Determination of the strain along [1-100] under uniaxial stress at which YScAlN3 (P3m1) attains a target transverse strain

For YScAlN3 (P3m1), the strain along [1-100] under uniaxial stress giving a transverse strain of -0.297 %, with a tolerance of 0.060 %, was searched for. The calculations were carried out at the PET-OMAD-S level using UPET 0.3.1. For this search, computations are limited to the settings -2.4, -1.2, +1.2 and +2.4 %.

At +2.4 %, a value of -0.578 % was obtained in the first run. A value that is too low has been obtained up to this point. Since a crystal that is stretched in one direction usually shrinks across it, the setting +1.2 % is selected next, and the result is -0.307 %. The target of -0.297 % is thus met within the tolerance, and the search is ended after two runs.